Finding the strain along [001] under uniaxial stress that sets the volume per atom of TiSiGe (C2/c)

At which strain along [001] under uniaxial stress does the volume per atom of TiSiGe (C2/c) reach 15.16 Å³, within 0.01 Å³? We answer this with PBE calculations in VASP. We can only run the calculations at -1, 0, +1 and +2 %.

Starting at +1 % yields 15.24 Å³. Because stretching a crystal usually gives it more volume, a result that is too high calls for a move toward −1 %. That run gives 15.08 Å³. From the last two runs, a straight line hits the target at roughly 0.0 %. At 0 %, the closest setting, the result is 15.16 Å³. The value is close enough. The search ends after three runs.

The runs appear below in the order in which they were done.

```
strain (%)	volume per atom (Å³)
1	15.24
-1	15.08
0	15.16
```